The biaxial strain in its plane that gives ZrTaSe4 (single layer) a chosen film height

This entry finds the biaxial strain in its plane at which the film height of ZrTaSe4 (single layer) reaches 3.16 Å, within 0.01 Å. Calculations with LDA in SIESTA supply each value. Only the settings 0, +0.8, +1.6 and +3.2 % are available for this search.

Starting at +1.6 %, the calculation gives 3.21 Å. The value is too high, and a single run gives no direction, so the next run uses +0.8 %. It yields 3.24 Å. A straight line through the two latest results meets the target near +2.93 %. The closest available setting is +3.2 %, which gives 3.16 Å. The value falls within the tolerance of the target, which ends the search.